### Locating a specified effective electron mass among crystals that contain tin

Target: an effective electron mass of 0.21 mₑ, within 0.02 mₑ, among 11 crystals that contain tin. Each candidate is calculated with PBEsol in VASP 6.6.1, one after the other. The following table lists the band gap for each candidate, taken from earlier calculations.

```
candidate     structure  band gap (eV)
BaSn3Pb2O9       P4/mmm          1.190
Sr4SnPbO8          C2/m          2.033
Si3SnC4              Cm          1.873
NaLaSn2O6          Amm2          1.605
Hf2SiSnO8           P-1          2.952
Zr2HfSnO8          Amm2          2.867
K8SnPbI12          P2/m          2.532
LaNbSn2O6         Fm-3m          1.190
Ba3GeSnB6O16         P1          3.392
Zr2GeSnO8          Pmm2          0.957
Si2SnCO8           P3m1          2.671
```

The choice of candidate follows a trend from earlier results for crystals that contain tin: where the band gap is larger, the effective electron mass is mostly larger as well.

For Hf2SiSnO8, the first candidate, the result is 0.48 mₑ.

The result lies above the target. Next is Si3SnC4, whose band gap of 1.873 eV is smaller, and the calculation gives 0.36 mₑ.

Too high. The next candidate, BaSn3Pb2O9, has a smaller band gap of 1.190 eV and gives 0.22 mₑ.

That is within the tolerance, which ends the search with this crystal.